Which of 9 crystals of the Cu3Au type has a lattice parameter a of 3.7393 Å, within 0.0500 Å? To answer this, candidates are calculated one after another with WC in SIESTA. For every candidate, the mean atomic mass is known beforehand, as shown below.

```
candidate,mean atomic mass (u)
Mn3Ge,59.36
FeNi3,57.98
SrIn3,108.02
Ni3Si,51.04
ScPd3,91.05
NbCo3,67.43
YPd3,102.04
SrSn3,110.94
LaPd3,114.54
```

For crystals of the Cu3Au type, earlier results show that a higher mean atomic mass mostly goes with a larger lattice parameter a, and the choice of candidates followed this trend.

1. Ni3Si is calculated first, with a result of 3.4747 Å.
2. Since the value is too low, the next candidate is NbCo3, with a higher mean atomic mass of 67.43 u. Its result is 3.5897 Å.
3. A straight line through the last two results puts the target at a mean atomic mass of about 88.75 u. Of the remaining candidates, ScPd3 comes nearest (91.05 u), and it gives 3.9465 Å.

The search ends here without a match. After three runs, the results and the search rule place the mean atomic mass of the wanted crystal between 67.43 u and 91.05 u, but no remaining candidate falls in that interval. NbCo3 came closest at 3.5897 Å.